Screening crystals of three elements for a given minimum direct gap

To find which of 16 crystals of three elements has a minimum direct gap within 0.100 eV of 1.874 eV, I calculated the candidates in turn with PBE0@PBE, using GPAW. Before these calculations I had relaxed the crystal structures with PBE+D3(BJ).

For guidance I used the known mean atomic mass of each candidate, given in this table.

| candidate | structure | mean atomic mass (u) |
|---|---|---|
| MgSn3O4 | Cm | 55.55 |
| WMoSe4 | P-6m2 | 99.28 |
| Ga8Se7S | P3m1 | 71.42 |
| MoSeS | P-3m1 | 68.99 |
| Zr2Br5Cl3 | P1 | 68.83 |
| SbTeI | P2_1/c | 125.42 |
| Sn4Se5S3 | P3m1 | 80.49 |
| GaIn3S4 | P3m1 | 67.80 |
| InTeI | P2_1/c | 123.11 |
| ZrNCl | Pmmn | 46.89 |
| CdPbTe2 | R3m | 143.70 |
| Ga2TeSe | P3m1 | 86.50 |
| AlB3N4 | Pmm2 | 14.43 |
| ZrHfS4 | P-3m1 | 66.33 |
| SnSeS | C2/m | 76.58 |
| Sn2SeS3 | P2_1/m | 68.76 |

The choice was guided by earlier results on crystals of three elements: those with a higher mean atomic mass mostly have a smaller minimum direct gap. First up was CdPbTe2, at 1.438 eV. As the last result was too low, the search moved to a lower mean atomic mass and took InTeI (123.11 u), giving 2.288 eV. From a linear estimate based on the last two results, the target should be near a mean atomic mass of 133.14 u. The closest remaining candidate is SbTeI, at 125.42 u, which gave 1.886 eV. That makes this the crystal I was after, matching 1.874 eV closely enough.